Target: a minimum optical phonon frequency of 47 cm⁻¹, within 5 cm⁻¹, among 15 crystals of space group R3m. Each candidate is calculated in turn with PET-OMAD-S in UPET. The table lists the volume per atom of the candidates, taken from earlier calculations.

```
candidate   volume per atom (Å³)
BeHg4Te4Se                30.869
Ga2In5Sb7                 32.861
In4As3P                   27.523
Zr2Nb2MoN5                10.839
BiP                       24.905
Ga5AsP4                   20.599
AlGa3InP5                 21.201
Si4GeCN8                   8.508
LuYBiAs                   26.294
CdPbTeS                   26.103
LiAlPI                    25.346
AlGa3Bi4                  31.758
MgZn4Te5                  29.002
Al2B2Sb3As                21.906
ScSbSe3                   24.623
```

The choice is guided by earlier results for crystals of space group R3m: where the volume per atom is larger, the minimum optical phonon frequency is mostly lower. Zr2Nb2MoN5 comes first and gives 84 cm⁻¹. To lower the result, Ga5AsP4 is chosen for its larger volume per atom of 20.599 Å³. It gives 48 cm⁻¹. This is within tolerance of the target, 47 cm⁻¹, so this crystal is the one sought. The search took two runs.